### Lattice parameter c of AgPtRu2 (P3m1) as a function of pressure

The pressure at which AgPtRu2 (P3m1) attains a lattice parameter c of 26.7924 Å, within 0.0300 Å, is sought through calculations with r2SCAN in VASP. The runs are restricted to 0, 4, 8 and 12 GPa.

At 0 GPa the result is 27.2860 Å. It is known that pressure usually shortens the lattice parameters. As the value obtained so far is too high, 4 GPa is chosen next and yields 27.0941 Å. A straight line through the last two runs reaches the target at about 10.3 GPa, and the nearest available setting, 12 GPa, gives 26.7728 Å. This is within the tolerance of the target, and the search ends.